Tuning the mean nearest-neighbour distance of ZnS (zinc blende) by strain along [001] under uniaxial stress

The question is at which strain along [001] under uniaxial stress the mean nearest-neighbour distance of ZnS (zinc blende) reaches 2.2944 Å, within 0.0006 Å. Calculations with LDA in GPAW 26.7.0 answer it. Runs are available only at -3, -1.5, 0, +1.5 and +3 %.

Starting at 0 %, the calculation gives 2.2883 Å. So far the result is too low. Because stretching a crystal usually moves its atoms apart, the search moved to +3 %. That run gave 2.2947 Å. The target of 2.2944 Å is reached within the tolerance. The search ends here after two runs.